**Finding the strain along [1-100] under uniaxial stress that gives HfTaSnTe6 (P3m1) the wanted volume per atom**

Using rev-vdW-DF2 in CP2K 2026.2, we look for the strain along [1-100] under uniaxial stress at which HfTaSnTe6 (P3m1) has a volume per atom of 30.687 Å³, give or take 0.040 Å³. We can only run the calculation at -3, -1.5, 0, +1.5 and +3 %.

We start at 0 %, which gives 31.107 Å³. The value so far is too high. Since stretching a crystal usually gives it more volume, the next setting to try is -3 %, which gave 30.668 Å³. That is within the tolerance, so the search stops here.